The task is to find a crystal with an elastic constant C33 of 27 GPa, within 4 GPa, among 10 crystals that contain sulfur. The elastic constant C33 of each candidate is computed separately with MACE-MPA-0+D3(BJ) in MACE 0.3.16.

From earlier calculations, the candidates have the following volume per atom:

```
candidate   structure  volume per atom (Å³)
In2SeS            R3m                  28.7
GaIn3Se2S2       P3m1                  27.2
CdHgSeS          P3m1                  27.4
Hf4SeS7          P3m1                  21.9
Zn5HgS6          P3m1                  20.4
BeCdSeS          P3m1                  21.0
GaTlSeS          P3m1                  26.3
In4TeSe2S         R3m                  30.4
Sn2TeS3          R-3m                  25.0
CdS          wurtzite                  25.3
```

Earlier results for crystals that contain sulfur show that those with a larger volume per atom mostly have a lower elastic constant C33. This guides the choice of the next candidate.

The first candidate is CdHgSeS. Its elastic constant C33 comes out as 81 GPa. The result exceeds the target. We therefore choose In4TeSe2S, whose volume per atom is larger (30.4 Å³), and obtain 28 GPa. This crystal is the one sought, and the search ends.